# Adjusting shear strain between [110] and [001] to reach a target mean nearest-neighbour distance in Fe7Ni (P4/mmm)

Goal: find the shear strain between [110] and [001] at which the mean nearest-neighbour distance of Fe7Ni (P4/mmm) equals 2.4473 Å to within 0.0030 Å. Method: PBE calculations in VASP 6.6.1. Only the following settings can be used in a run: 0, +1.5, +3 and +4.5 %.

Run 1 is at 0 % and gives 2.4647 Å. The result of the first run, made at the edge of the range of settings, was above the target. This leaves settings on one side only. Of these, +1.5 % is run next, with the result 2.4455 Å. This result is within the tolerance, and the search ends after two runs.